**Screening crystals of four elements for a target mean nearest-neighbour distance**

We look among 12 crystals of four elements for one with a mean nearest-neighbour distance of 2.58 Å, within 0.04 Å. The mean nearest-neighbour distance is calculated for one candidate at a time, with PET-MAD-S 1.6 in UPET.

The known mean atomic masses of the candidates are as follows.

\begin{tabular}{lr}
\hline
candidate & mean atomic mass (u) \\
\hline
Be2GaCuS4 (I-42m) & 34.9 \\
ScGaTe2H2 (Pmm2) & 62.0 \\
ZrSiGe2O6 (Pmm2) & 36.1 \\
Cu2HgSiSe4 (I-4) & 84.0 \\
TiZnCdPd (Pmm2) & 83.0 \\
Ga3AsPN (Cm) & 54.8 \\
CdPbAsP (I2\_12\_12\_1) & 106.4 \\
Pb4TeSeS2 (P2/m) & 137.4 \\
BaSrCd4P4 (C2/m) & 79.8 \\
Hf2MoCN2 (P3m1) & 82.2 \\
Na2VBiO6 (R3) & 40.2 \\
Pb3TeSeS (P3m1) & 143.4 \\
\hline
\end{tabular}

This trend holds for crystals of four elements in earlier results: a higher mean atomic mass mostly means a larger mean nearest-neighbour distance. It guides the next choice.

We start with Na2VBiO6. It gives 1.99 Å. Since the value is too low, we try Cu2HgSiSe4. Its mean atomic mass of 84.0 u is higher. The result is 2.39 Å. A straight line through the last two results puts the target at a mean atomic mass of about 104.8 u. Of the remaining candidates, CdPbAsP comes nearest, at 106.4 u. It gives 2.61 Å. It meets the target within the tolerance. The search ends after three runs.